To find the thickness of a film with (100) faces at which SiGeN2O (P2_1) has an electron affinity of 3.39 eV (within 0.02 eV), I ran a series of r2SCAN calculations with the unnamed plane-wave code. The choice is restricted to 4.8, 9.5, 14.3 and 19.1 Å, since those are the only settings at which runs can be made.

The first run, at 4.8 Å, gives 3.80 eV.

The first run used the setting at the very end of the range, and its result was too high, so the search continued with the settings on the only side left, beginning with 9.5 Å. It gave 3.48 eV.

The change was in the right direction, though not enough of it, so the next run continues to 14.3 Å. The result is 3.38 eV.

That is within the tolerance of the target, so the search stops here.